A search was made among 9 crystals of three elements for a maximum zone-centre phonon frequency without LO shift of 230 cm⁻¹, within 20 cm⁻¹, with each candidate calculated in turn using PBE in Quantum ESPRESSO.

For each candidate, the volume per atom obtained in earlier calculations is listed in the table that follows.

| candidate | structure | volume per atom (Å³) |
|---|---|---|
| K2PtBr6 | Fm-3m | 32.5 |
| ZnCdTe2 | P3m1 | 32.9 |
| Rb2SnF6 | P-3m1 | 18.3 |
| YTaO4 | P-4m2 | 11.6 |
| Mn3ZnN | Pm-3m | 10.8 |
| NaCuCl2 | P4/mmm | 19.5 |
| CaPbF4 | P4/mmm | 15.9 |
| HfSi2O6 | C2 | 16.1 |
| Sr2TiO4 | I4/mmm | 13.8 |

Among crystals of three elements, a larger volume per atom had been found mostly to go with a lower maximum zone-centre phonon frequency without LO shift in earlier results. The search made use of this trend.

For ZnCdTe2, the first candidate, the calculated maximum zone-centre phonon frequency without LO shift was 165 cm⁻¹. To raise the result, a candidate with a smaller volume per atom was selected, namely K2PtBr6 (32.5 Å³). It gave 226 cm⁻¹. This result identified the crystal that had been sought, after two runs.